**Target band gap among crystals that contain selenium**

The question is which of 13 crystals that contain selenium has a band gap of 1.62 eV, within 0.02 eV. The band gap is calculated for one candidate at a time with PBE in GPAW. The calculations were done on structures that had previously been relaxed with r2SCAN.

The candidates are listed with their known mean atomic mass.

<table>
<tr><th>candidate</th><th>structure</th><th>mean atomic mass (u)</th></tr>
<tr><td>Sc2GeTe3Se</td><td>Imm2</td><td>89.19</td></tr>
<tr><td>Hg7Te5Se2</td><td>Cm</td><td>157.15</td></tr>
<tr><td>Hg4Se3S</td><td>P-43m</td><td>133.92</td></tr>
<tr><td>MgCdHg8Se10</td><td>P3m1</td><td>126.56</td></tr>
<tr><td>Zr3HfSe8</td><td>P-43m</td><td>90.33</td></tr>
<tr><td>SnSeS</td><td>Imma</td><td>76.58</td></tr>
<tr><td>Bi2Sb2Te4SeS</td><td>Cm</td><td>128.29</td></tr>
<tr><td>Cd2TeSe</td><td>P3m1</td><td>107.85</td></tr>
<tr><td>Cd6Te4SeS</td><td>P3</td><td>107.99</td></tr>
<tr><td>HgSe</td><td>zinc blende</td><td>139.78</td></tr>
<tr><td>Zr3HfSe8</td><td>Amm2</td><td>90.33</td></tr>
<tr><td>Hg6SeS5</td><td>P3m1</td><td>120.23</td></tr>
<tr><td>Mg3Cd3SeS5</td><td>P3m1</td><td>54.12</td></tr>
</table>

Previous calculations on crystals that contain selenium mostly show a smaller band gap for those with a higher mean atomic mass. The search was guided accordingly.

The search is started with Cd2TeSe. Its band gap is found to be 0.19 eV. Since the value is too low, a lower mean atomic mass is looked for. Mg3Cd3SeS5 (54.12 u) is chosen and gives 1.61 eV. The target of 1.62 eV is met within the tolerance, so this crystal is the one that was looked for.